Screening crystals that contain zirconium for a target elastic constant C44

Which of 12 crystals that contain zirconium reaches an elastic constant C44 of 29.9 GPa, within 3.0 GPa? Candidates are calculated one after another with SevenNet-0 in SevenNet 0.13.0. The table lists the volume per atom of every candidate, taken from earlier calculations.

| candidate | volume per atom (Å³) |
|---|---|
| ZrHfSnO6 (P3m1) | 11.31 |
| NaLaZr2O6 (P4/mmm) | 14.40 |
| ZrTiCrN3 (I4mm) | 10.44 |
| ZrHfSnS6 (P3m1) | 21.09 |
| Ca6ZrO8 (Fm-3m) | 14.91 |
| Zr4HfP3C2 (R-3m) | 16.21 |
| ZrN (rock salt) | 12.29 |
| ZrNiSn (P-62m) | 18.05 |
| Zr3Hf (P-6m2) | 23.23 |
| ZrCoBC (P4/nmm) | 10.82 |
| EuZrS2F2 (P4mm) | 16.09 |
| Zr2TlC (P6_3/mmc) | 18.95 |

For crystals that contain zirconium, earlier results link a larger volume per atom to a lower elastic constant C44 in most cases. This trend guides which candidate comes next.

Starting with ZrCoBC, the calculated elastic constant C44 is 48.3 GPa. To bring the value down, NaLaZr2O6 (volume per atom 14.40 Å³, so larger) is tried: 52.1 GPa. For NaLaZr2O6, the result departs from the target despite its volume per atom. The search goes on. Zr4HfP3C2 follows, chosen for its larger volume per atom of 16.21 Å³. Result: 116.0 GPa. The rule of thumb fails for Zr4HfP3C2: its result is further from the target. Factors besides volume per atom play a part. To bring the value down, Zr3Hf (volume per atom 23.23 Å³, so larger) is tried: 13.2 GPa. A straight line through the last two results puts the target at a volume per atom of about 22.09 Å³. Closest among those left is ZrHfSnS6 (21.09 Å³), which gives 29.8 GPa. Search complete: ZrHfSnS6, with 29.8 GPa, after five runs.